A formation energy of −0.84 eV/atom, within 0.02 eV/atom, is the target of this search among 10 crystals that contain molybdenum. For each candidate, the formation energy is obtained from a separate PBE+D3(BJ) calculation in GPAW 26.7.0.

Values of mean nearest-neighbour distance from earlier calculations are given for each candidate in the following table.

```
candidate   structure  mean nearest-neighbour distance (Å)
WMo3S8           Cmcm                                 2.40
W2Mo2Se5S3       P3m1                                 2.47
ReW2MoSe8       P-6m2                                 2.53
NbMoO4             Cm                                 2.04
WMo3S8       P6_3/mmc                                 2.40
MoSeS            P3m1                                 2.45
LiMo3S6         P-3m1                                 2.43
ReWMoS6            Cm                                 2.40
WMoTe4          P-6m2                                 2.71
TiMoTe4        P2_1/m                                 2.73
```

For crystals that contain molybdenum, it is known from earlier results that a larger mean nearest-neighbour distance is mostly accompanied by a higher formation energy. This trend is used to select the next candidate.

The calculation of WMoTe4 is carried out first and gives −0.18 eV/atom.

This result is above the target, so a crystal with a smaller mean nearest-neighbour distance is taken next: W2Mo2Se5S3, whose mean nearest-neighbour distance is 2.47 Å. It gives −0.76 eV/atom.

From the last two results, a linear estimate points to a mean nearest-neighbour distance of roughly 2.44 Å. Among those left, LiMo3S6 is closest with 2.43 Å. It returns −0.84 eV/atom.

The target is thereby met within the tolerance, and this crystal is taken as the one looked for.